### Finding the thickness of a film with (100) faces that gives RhO2 (rutile) a target work function

This page tracks a search for the thickness of a film with (100) faces that brings the work function of RhO2 (rutile) to 6.316 eV within 0.006 eV, with each run done in Quantum ESPRESSO 7.5 at the PBEsol level. The calculations can only be carried out at 4.5, 6.7, 8.9 and 11.2 Å, so the answer has to come from among these settings.

At 4.5 Å, the first calculation yields 6.264 eV.

The first run used the setting at the very end of the range, and its result came out too low. That leaves only the settings on one side of it, so the next run used 6.7 Å, which gave 6.319 eV.

That is close enough to the target of 6.316 eV, and no further runs are needed.